Among 9 crystals that contain sulfur, which one has a band gap of 1.7 eV, within 0.1 eV? To answer this, we calculate the band gap with PBE+D3 in CP2K, one candidate after another. The structures used here come from an earlier relaxation with r2SCAN.

The mean atomic mass requires no new calculation. The table shows it for every candidate.

| candidate | structure | mean atomic mass (u) |
|---|---|---|
| Li2SO4 | P2_1/c | 15.71 |
| CsGaS2 | C2/c | 66.69 |
| Cd4SeS3 | C2/m | 78.10 |
| Ag3AsS3 | C2/c | 70.67 |
| Hg3SeS2 | R3 | 124.14 |
| Cd3SeS2 | R3 | 80.05 |
| Mg3SeS2 | R3 | 36.00 |
| CsS2O6 | Fd-3m | 32.56 |
| Zn3SeS2 | R3 | 56.54 |

The choice is guided by a trend. For crystals that contain sulfur, those with a higher mean atomic mass mostly show a smaller band gap. The search starts with Cd3SeS2, which gives 0.9 eV. The value is too low. A lower mean atomic mass is called for, so CsGaS2 comes next (66.69 u). The result is 3.2 eV. The last two results define a straight line. It reaches the target at a mean atomic mass of about 75.40 u. Among those left, Cd4SeS3 is closest, at 78.10 u, and gives 0.0 eV. On a linear estimate, the target corresponds to a mean atomic mass of about 72.04 u. The nearest remaining candidate is Ag3AsS3, with a mean atomic mass of 70.67 u. It yields 1.7 eV. The search is complete after four runs. This is the crystal sought.